In this exercise we look among 13 sheets that contain arsenic for one with an ionisation energy of 6.3 eV, within 0.1 eV. The ionisation energy is calculated for one candidate at a time with HSE06@PBE in GPAW. Before these calculations, all structures were relaxed with a different method, PBE+D3(BJ). Before starting, we gather the band gap of each candidate from earlier calculations in the following table.

```
candidate             form  band gap (eV)
As2Te3            2 layers           0.97
CaAsTe3           3 layers           1.17
As2O3             2 layers           5.18
Cd2AsI        single layer           1.00
As2Se3            3 layers           1.67
SbAsI6            2 layers           2.61
SbAsTe2Se     single layer           1.05
As4Se3S3      single layer           1.45
GeAsSe            3 layers           2.28
Bi2SbAsTe5Se  single layer           0.92
AsPS3         single layer           3.01
AsPO4         single layer           6.15
BiAsN2F2          2 layers           3.27
```

The choice of candidates is guided by earlier results for sheets that contain arsenic, in which a larger band gap mostly comes with a higher ionisation energy.

We start with GeAsSe, whose ionisation energy comes out as 6.1 eV. That falls short of the target, so we move to SbAsI6, which has a larger band gap of 2.61 eV. The calculation gives 6.3 eV. This crystal is therefore the one we were looking for, and the search ends here.